The question was which of 17 crystals of four elements would reach a band gap of 2.8 eV, to within 0.1 eV. To answer it, the band gap was calculated for one candidate after another with HSE06@PBE, using GPAW 26.7.0. For the geometry, structures that had previously been relaxed with PBE were used.

The known mean atomic mass of the candidates is listed in the next table.

| candidate | structure | mean atomic mass (u) |
|---|---|---|
| K2BiSbO6 | R3 | 50 |
| Y2ZrHgO6 | P2_1/c | 57 |
| K2ZrWCl6 | P-3m1 | 57 |
| Ge6TeSe3S2 | Cm | 72 |
| Pb4BiSb3O14 | R-3m | 74 |
| Na2AlGaO4 | P-3m1 | 26 |
| SrMgSO | R3m | 40 |
| NaNbSb2O6 | P4mm | 46 |
| CaMgI2F2 | R-3m | 59 |
| MgGeSn2N4 | C2 | 49 |
| KGe2BiP4 | I-4 | 65 |
| Na3Ag3Au2Se4 | Cm | 92 |
| Na4WMoO8 | F-43m | 36 |
| Cd10TeSe8S | C222 | 96 |
| Rb2TaNbO6 | P4/mmm | 54 |
| NaAlAsI | Fmmm | 63 |
| YAlGaN3 | P2_1 | 38 |

Among crystals of four elements, a higher mean atomic mass had mostly come with a smaller band gap in earlier results, so this trend was followed when picking candidates.

For the first candidate, NaAlAsI, the band gap was 1.8 eV. The value was too low. The next candidate therefore had a lower mean atomic mass: K2BiSbO6, with 50 u, which gave 2.8 eV. This crystal was therefore the one sought, found after two runs.